### WO3 (P4/ncc): thickness of a film with (100) faces required for a target mean nearest-neighbour distance

For WO3 (P4/ncc), the aim is a mean nearest-neighbour distance of 1.760 Å, within 0.002 Å, by adjusting the thickness of a film with (100) faces. Each run is calculated with PBEsol in the unnamed plane-wave code. No settings other than 5.2, 7.9, 10.5 and 13.1 Å were accessible to the calculations.

At 7.9 Å, the first run yields 1.773 Å. The value is too high, but one run cannot show the direction. A second run at 13.1 Å gives 1.795 Å. The last step went the wrong way, so the next run is at 5.2 Å, on the other side. It gives 1.760 Å. The search thus ends after three runs, the target of 1.760 Å being met within the tolerance.